It was to be determined which of 12 crystals that contain nickel has a density of 8.352 g/cm³ within 0.100 g/cm³. Candidates were calculated one after the other using VASP at the r2SCAN level.

For all candidates, the mean atomic mass was known beforehand. The values are given below.

```
candidate           mean atomic mass (u)
MnNi6Sn (P4/mmm)                      66
LaNi2Si2 (I4/mmm)                     62
InNi2Cu (F-43m)                       74
SrMnNiAs2 (I-4m2)                     70
FeCoNi2 (P4/mmm)                      58
NiCuAg2Sn2 (Immm)                     96
Ta2NiO6 (Cmmm)                        57
FeNi (CsCl type)                      57
TiGaNi2 (Heusler)                     59
NiCu (C2/m)                           61
Ni2PdRu2Si10 (R3m)                    47
Co2NiPtSi8 (C2/m)                     50
```

Among crystals that contain nickel, a higher mean atomic mass has mostly been found together with a higher density in earlier results. The choice of the next candidate is guided by this. The calculations began with InNi2Cu, whose density came out as 9.428 g/cm³. A result above the target was obtained, so MnNi6Sn was selected, having a lower mean atomic mass of 66 u. The calculation gave 9.169 g/cm³. The value exceeds the target. Accordingly, FeCoNi2, whose mean atomic mass is lower at 58 u, was calculated next and yielded 8.874 g/cm³. Since the last result was too high, a candidate with a lower mean atomic mass was taken. For Co2NiPtSi8 (50 u), 6.185 g/cm³ was obtained. Since the last result was too low, a candidate with a higher mean atomic mass was taken. For Ta2NiO6 (57 u), 8.394 g/cm³ was obtained. The target of 8.352 g/cm³ is thus met within the tolerance, and the search is concluded after five runs.